The question here is which biaxial strain in the (001) plane brings the density of Sc5GaN6 (C2/m) to 4.53 g/cm³ within 0.01 g/cm³, and we address it with PET-MAD-S 1.6 in UPET 0.3.1. Only the settings 0, +1, +2 and +3 % were available for the calculations, and any answer must be drawn from them.

At 0 %, the initial run gives 4.75 g/cm³. The value so far was too high. Because stretching a crystal usually lowers its density, the next run used +2 %, which gave 4.60 g/cm³.

A straight line through the last two runs reaches the target at about +2.9 %. The nearest available setting is +3 %, which gives 4.53 g/cm³. That is close enough to the target of 4.53 g/cm³, and the search is complete after three runs.